Which crystal should we pick? The candidates are 13 crystals of space group P4/mmm that contain silicon. The goal is a mean nearest-neighbour distance of 2.36 Å, within 0.04 Å. We compute the mean nearest-neighbour distance of each candidate separately, with PBEsol in GPAW. Each candidate's mean atomic mass is known in advance. The table gives it:

```
candidate  mean atomic mass (u)
KSiB12                    14.06
CaSiB12                   14.13
SiH2Se                    27.27
Sr2SiGeO6                 37.19
HfNiSi2                   73.34
HgRu2Si                  107.70
Co2PtSi3                  66.20
ZnSiBi2                  127.86
TaPtSi2                  108.05
HfTiSi2                   70.63
TaWSi2Ge2                 94.37
NiWSi2                    74.68
Mg4SiGe                   32.99
```

Among crystals of space group P4/mmm that contain silicon, a higher mean atomic mass mostly goes with a larger mean nearest-neighbour distance. This guides our choice.

Candidate one is CaSiB12, with a result of 1.85 Å. To bring the value up, the next candidate has a higher mean atomic mass: Co2PtSi3 (66.20 u). The result is 2.44 Å. Too high, so the next pick has a lower mean atomic mass. That is Sr2SiGeO6, at 37.19 u, and it comes out at 2.00 Å. The search is over, and it found no match. Keep in mind what the rule told us. The wanted mean atomic mass lies between 37.19 u and 66.20 u. Every untried candidate falls outside this range. For reference, Co2PtSi3 gave the closest result, 2.44 Å.